Calculations with MACE-MPA-0 in MACE are used to search 10 crystals of space group P6_3mc. The target is a transverse speed of sound of 2.9 km/s, with a tolerance of 0.1 km/s. One candidate is calculated at a time.

For each candidate, the mean nearest-neighbour distance has already been calculated. We collect these values here.

| candidate | mean nearest-neighbour distance (Å) |
|---|---|
| LuPdGe | 2.69 |
| WSiC2 | 1.92 |
| Li6MgO4 | 1.92 |
| TaCrAlC | 2.20 |
| La7Co3 | 2.82 |
| TiAlMoC | 2.26 |
| CaIn2SbP | 2.82 |
| BaIn2SbP | 2.91 |
| ZrAlWC | 2.32 |
| MgHgTe2 | 2.84 |

The choice is guided by a trend. For crystals of space group P6_3mc, those with a larger mean nearest-neighbour distance mostly show a lower transverse speed of sound.

A first calculation, for La7Co3, gives a transverse speed of sound of 1.5 km/s. The value is too low. A smaller mean nearest-neighbour distance is called for, so TaCrAlC comes next (2.20 Å). The result is 3.7 km/s. The last two results define a straight line. It reaches the target at a mean nearest-neighbour distance of about 2.43 Å. Among those left, ZrAlWC is closest, at 2.32 Å, and gives 3.1 km/s. The value is too high. A larger mean nearest-neighbour distance is called for, so LuPdGe comes next (2.69 Å). The result is 2.0 km/s. This search closes without a result after four runs. Its guiding rule and the values found so far point to a mean nearest-neighbour distance above 2.32 Å and below 2.69 Å. No candidate left untried lies in that window. The best approach was 3.1 km/s, for ZrAlWC.